This search covers 10 crystals that contain cobalt. The target Young's modulus is 360.1 GPa, with a tolerance of 5.0 GPa. One candidate at a time is calculated with PET-OMat-S, using UPET.

For each candidate, earlier calculations provide the volume per atom. The table collects these values.

| candidate | volume per atom (Å³) |
|---|---|
| CoAgPdPt (Pmmm) | 15.05 |
| Fe2Co5 (C2/m) | 11.12 |
| Ti2CoW (P4/mmm) | 14.65 |
| Co2NiIrSi8 (R3m) | 13.64 |
| FeCoB2 (Pmma) | 7.86 |
| Zr2VCo3Si3 (Amm2) | 13.90 |
| CaTiCo10 (P6/mmm) | 13.12 |
| Ga3Fe3Co4Ni2 (P-3m1) | 11.80 |
| CoNi6 (C2/m) | 10.77 |
| Ti3NbCo12 (Cmmm) | 11.59 |

We use a rule from earlier results for crystals that contain cobalt. In these crystals, the Young's modulus mostly falls as the volume per atom rises. So a larger volume per atom points to a lower Young's modulus.

First, Ti3NbCo12 is calculated. Its Young's modulus is 238.2 GPa. This result is too low. A crystal with a smaller volume per atom is tried next. That is FeCoB2, with a volume per atom of 7.86 Å³. It gives 358.8 GPa. This is within the tolerance of the target. This crystal is the one we were looking for.